For Sn2Pb3S5 (C2/m), which strain along [100] under uniaxial stress gives a volume per atom of 24.87 Å³, within 0.01 Å³? We answer this with calculations in VASP, using PBEsol. The choice of settings is limited to -1.6, -0.8, 0, +0.8 and +1.6 %, and no further values can be calculated.

Starting at -1.6 %, we obtain 24.75 Å³.

The current value is too low. It is known that stretching a crystal usually gives it more volume, so the appropriate next step is 0 %, for which the value is 24.87 Å³.

That is close enough to the target to count, and the search ends here.